### Searching chlorine-doped crystals for a chosen change in volume per atom

We are looking for a crystal with a change in volume per atom of -1.3 %, within 0.1 %, among 10 chlorine-doped crystals. The change in volume per atom of each candidate is calculated with rVV10 in the unnamed plane-wave code, one by one.

We can start from earlier results, which give the following values of distance to the site's neighbours for the candidates.

| candidate | crystal structure | defect | mean distance to neighbours (Å) |
|---|---|---|---|
| WMoSe2S2 | Pm | Cl-doped, cell of 24 atoms | 2.570 |
| GeBi4Te7 | P-3m1 | Cl-doped, cell of 36 atoms | 3.051 |
| NbWSe4 | P-6m2 | Cl-doped, cell of 24 atoms | 2.610 |
| WTeSe | P6_3mc | Cl-doped, cell of 24 atoms | 2.579 |
| Pt5Te2Se8 | C2/m | Cl-doped, cell of 30 atoms | 2.693 |
| Sb2TeSe2 | R3m | Cl-doped, cell of 35 atoms | 3.162 |
| WTe2 | P6_3/mmc | Cl-doped, cell of 24 atoms | 2.542 |
| GaInSeS | P-6m2 | Cl-doped, cell of 32 atoms | 2.615 |
| Cd2SeS | P4/nmm | Cl-doped, cell of 32 atoms | 2.924 |
| Mo4Te5S3 | Cm | Cl-doped, cell of 24 atoms | 2.566 |

Among chlorine-doped crystals, a larger distance to the site's neighbours has mostly gone together with a larger change in volume per atom in earlier results. That helps decide which candidate to try.

The first candidate is Cl-doped GeBi4Te7, with a change in volume per atom of 0.1 %.

The value lies above the target. A crystal with a smaller distance to the site's neighbours should help, so Cl-doped GaInSeS (2.615 Å) is next, giving 0.1 %.

That is too high, so the next pick has a smaller distance to the site's neighbours: Cl-doped WTe2, at 2.542 Å. It gives -1.3 %.

That settles it: this crystal is the one we were after.